Among 10 crystals that contain beryllium, a crystal is sought whose minimum direct gap equals 0.822 eV to within 0.200 eV. Candidates are calculated one after the other with r2SCAN in the unnamed code.

Earlier calculations provide the volume per atom for each candidate, as given in the following table.

| candidate | structure | volume per atom (Å³) |
|---|---|---|
| Be2C | antifluorite | 6.723 |
| BaBe3O4 | P-62c | 10.794 |
| ZnBeSe2 | Pmn2_1 | 19.818 |
| BeO | rock salt | 5.925 |
| Zn4BeSe5 | I-4 | 21.497 |
| Be3CdSeS3 | R3m | 17.477 |
| Zn3Be2SeS4 | I-4m2 | 18.013 |
| Be3HgTe2S2 | R3m | 21.302 |
| BeCd4Te4Se | R3m | 31.389 |
| BeCdTeSe | P3m1 | 25.668 |

Among crystals that contain beryllium, a larger volume per atom has mostly gone with a smaller minimum direct gap in earlier results, and the search makes use of this. The search begins with ZnBeSe2, which gives 2.911 eV. As the value exceeds the target, the next candidate is chosen with a larger volume per atom. This is BeCdTeSe (25.668 Å³), which yields 0.915 eV. Having reached the target after two runs, the search ends with this crystal.